Volume per atom of Mo2B (I4/mcm) as a function of biaxial strain in the (001) plane

Target: a volume per atom of 12.181 Å³ for Mo2B (I4/mcm), to within 0.008 Å³. Variable: biaxial strain in the (001) plane. Calculations: PET-OMat-S, UPET 0.3.1. Calculations are available only at -0.5, 0, +0.5 and +1 %.

Starting at 0 %, the value obtained is 12.228 Å³.

The result is too high. The next setting, -0.5 %, was taken on the side indicated by the fact that stretching a crystal usually gives it more volume. It gave 12.176 Å³.

The deviation from the target 12.181 Å³ is within the tolerance, so the search stops here.

Interpolation between the runs puts the exact value of 12.181 Å³ at about -0.452 %.